Matching a desired volume per atom across crystals of four elements

To find a crystal among 14 crystals of four elements with a volume per atom of 10.3 Å³ (within 0.5 Å³), candidates were calculated one after another at the LDA level using VASP. For every candidate, the mean atomic mass was available beforehand and is given below.

```
candidate            mean atomic mass (u)
SrCuAgSi (R3m)                      71.78
FeNiPtIr (P2/m)                    125.46
AlIn3Sb3N (R3m)                     93.84
Nb2Si2Ge3C (Cmm2)                   58.99
MgZn2CdO4 (Pm)                      41.43
TiPbSO2 (P4/mmm)                    63.83
Al5GaPN5 (P3m1)                     25.47
TiNi2PtSi4 (Pm)                     59.08
Zn5CdHg2S8 (Pm)                     68.56
AlGaIn2P4 (Pmm2)                    56.28
Zr2SiGeO8 (I-4)                     34.26
ScAlInN3 (P3m1)                     38.13
Al4Ni2AgRh (P4/mmm)                 54.51
TaNbAsP (Imm2)                      94.94
```

Since earlier results for crystals of four elements show that a higher mean atomic mass mostly goes with a larger volume per atom, the candidates are chosen with this in mind.

The search starts with TaNbAsP, which yields a volume per atom of 16.1 Å³. The value lies above the target, and the next candidate, TiPbSO2, has a lower mean atomic mass of 63.83 u. It yields 14.7 Å³. Being too high, this led us to a candidate with a lower mean atomic mass, namely ScAlInN3 (38.13 u), for which the calculation gives 10.5 Å³. The search therefore ends with this crystal, which is the one that was sought.